Which of 11 point defects in crystals that contain lutetium has a defect formation energy of 3.3 eV, to within 0.2 eV? The defect formation energy is calculated with PET-OMat-S in UPET 0.3.1, one candidate at a time. The table below gives the maximum shift of a host atom of each candidate, taken from earlier calculations.

```
candidate  crystal structure                                               defect  max. shift of a host atom (Å)
LuTe2                 P4/nmm                         Lu vacancy, cell of 23 atoms                           0.12
Lu2MnS4               spinel                     C interstitial, cell of 29 atoms                           1.50
LuBi2ClO4             P4/mmm                         Cl vacancy, cell of 31 atoms                           0.03
Lu4Se3S                Pm-3m  Lu vacancy (next to 2 S and 4 Se), cell of 31 atoms                           0.08
LaLuTa2O8                 C2    La-on-Ta antisite (site 1 of 2), cell of 24 atoms                           0.52
LuNiSb          half-Heusler                         Ni vacancy, cell of 23 atoms                           0.12
Lu2Pd2Pb              P4/mbm                         Pd vacancy, cell of 29 atoms                           0.10
LuNi4Sn                F-43m                         Lu vacancy, cell of 23 atoms                           0.49
LuAsO4              I4_1/amd                         As vacancy, cell of 47 atoms                           1.86
LuAlNiRe               F-43m                  Ni-on-Lu antisite, cell of 32 atoms                           0.30
LuH2                fluorite                     C interstitial, cell of 25 atoms                           0.16
```

Earlier results for point defects in crystals that contain lutetium show that those with a larger maximum shift of a host atom mostly have a higher defect formation energy. We use this to guide the choice.

We begin with the Lu vacancy in LuTe2, and its defect formation energy is found to be 0.0 eV.

The target has not been reached, and so the next choice is the La-on-Ta antisite in LaLuTa2O8, with a larger maximum shift of a host atom (0.52 Å). This gives 4.4 eV.

The straight line through the last pair of results reaches the target at a maximum shift of a host atom of about 0.42 Å. We therefore take the Lu vacancy in LuNi4Sn, whose maximum shift of a host atom is 0.49 Å, and find 2.5 eV.

After three runs, the position is as follows. The search rule and the values already obtained place the wanted maximum shift of a host atom between 0.49 Å and 0.52 Å, yet no remaining candidate lies within those limits. The nearest we came was the Lu vacancy in LuNi4Sn, with 2.5 eV.